Among 13 films with (100) faces, one with an electron affinity of 3.91 eV, within 0.20 eV, is to be found. Candidates are calculated one by one with HSE06@PBE in GPAW 26.7.0. Before these calculations, the structures were relaxed with a different method, PBEsol. From earlier calculations we already know the band gap of every candidate. These values are collected in the following table.

| candidate | crystal structure | film | band gap (eV) |
|---|---|---|---|
| Al2GaP3(100) | I-4m2 | 5.8 Å | 1.08 |
| SiGe(100) | Imm2 | 7.9 Å, H-capped | 1.88 |
| RbTlO(100) | P4/nmm | 5.1 Å | 1.96 |
| Ta2O5(100) | Pmmn | 7.7 Å | 4.46 |
| CsHF2(100) | I4/mcm | 12.2 Å | 8.42 |
| Si3GeC2(100) | C2 | 5.0 Å | 0.57 |
| BaIF(100) | P4/nmm | 6.9 Å | 4.09 |
| BeO(100) | P4_2/mnm | 11.5 Å | 7.39 |
| Mg4ZnO5(100) | – | 13 Å, Mg at the surface | 1.78 |
| MgZn2S3(100) | I-4m2 | 5.8 Å | 3.64 |
| SnO2(100) | P4_2/mnm | 11.9 Å | 2.90 |
| Cd2PbS3(100) | Imm2 | 6.3 Å | 2.29 |
| Ga3AsP2(100) | I-4m2 | 5.8 Å | 0.85 |

Earlier calculations on films with (100) faces show that the electron affinity mostly decreases as the band gap increases. This rule, which we apply only to films with (100) faces, guides the choice.

Our first choice is BaIF(100), which gives 1.36 eV. The value falls short, which points to a crystal with a smaller band gap. For Si3GeC2(100) (band gap 0.57 eV) the calculation yields 3.88 eV. Since this crystal meets the target, the search is finished after two runs.